Among 10 crystals of space group P-3m1, one with a formation energy within 0.08 eV/atom of -1.70 eV/atom is sought. Calculations with r2SCAN in the unnamed plane-wave code are run for one candidate at a time.

Each candidate's mean nearest-neighbour distance comes from earlier calculations and is shown in the following table.

| candidate | mean nearest-neighbour distance (Å) |
|---|---|
| Sc2HfN3 | 2.2356 |
| Ti3Cu2Mo | 2.6645 |
| Al2AsP | 2.5607 |
| Sc2ZrN3 | 2.2561 |
| Ti3Al2Mo | 2.6904 |
| Zr3CN2 | 2.2964 |
| Sc2TiN3 | 2.1813 |
| InAu2Sn | 2.8263 |
| Ti3MoSi2 | 2.5796 |
| Ti3CN2 | 2.1198 |

For crystals of space group P-3m1, earlier results suggest that the formation energy is mostly higher where the mean nearest-neighbour distance is larger. Candidates are chosen with this in mind. For Sc2HfN3, the first candidate, the result is -2.16 eV/atom. With the result too low, Zr3CN2 follows, having a larger mean nearest-neighbour distance of 2.2964 Å. It gives -1.69 eV/atom. This crystal is the one that was looked for, found after two runs.